# Share of S replaced by Te as a control on the effective electron mass of PdPtSe2S2 (single layer)

This section traces a search for the share of S replaced by Te at which the effective electron mass of PdPtSe2S2 (single layer) equals 0.87 mₑ, within 0.03 mₑ, based on r2SCAN calculations performed in GPAW 26.7.0. Calculations are available only at the following settings: 25, 50, 75 and 100 %.

The search opens with a run at 50 %, which gives 0.99 mₑ. Being above the target, this result calls for a second run to fix the direction. At 75 %, the value is 0.86 mₑ. The value falls within the tolerance, and the search stops here, having used two runs. Interpolated between the runs, the setting for exactly 0.87 mₑ is about 73.1 %.